This search runs through 13 crystals that contain selenium, one PBE calculation in GPAW at a time, until a band gap of 0.532 eV, within 0.040 eV, turns up. Before these calculations, r2SCAN relaxes the crystal structures. The mean atomic mass of every candidate is already known, as the table below lists.

| candidate | structure | mean atomic mass (u) |
|---|---|---|
| Hg4TeSeS2 | Cm | 134.1 |
| TaNbSe5 | Pmm2 | 95.5 |
| Hg5Te4Se | Imm2 | 159.2 |
| Bi5Sb3Se12 | Pm | 117.9 |
| TlBiSe2 | R-3m | 142.8 |
| MgZn2CdTe2Se2 | Cmm2 | 85.1 |
| Hg4Te2SeS | P4/mmm | 146.1 |
| MgCdHg8Se10 | P3m1 | 126.6 |
| Zn4Se3S | P-43m | 66.3 |
| Hg3SeS2 | R3 | 124.1 |
| CsTaSe3 | P6_3mc | 110.2 |
| Sc2Se3 | Pnma | 65.4 |
| Cd4Se3S | P-43m | 89.8 |

The search draws on a trend in earlier results for crystals that contain selenium. Those with a higher mean atomic mass mostly show a smaller band gap.

1. The first candidate is MgZn2CdTe2Se2, and its band gap comes out at 0.954 eV.
2. To bring the value down, we try CsTaSe3, with a mean atomic mass of 110.2 u, which is higher. It returns 0.154 eV.
3. On a straight line, the target sits at a mean atomic mass around 98.3 u. We pick TaNbSe5, whose mean atomic mass of 95.5 u comes closest, and obtain 0.536 eV.

This is the crystal the search is after, found after three runs.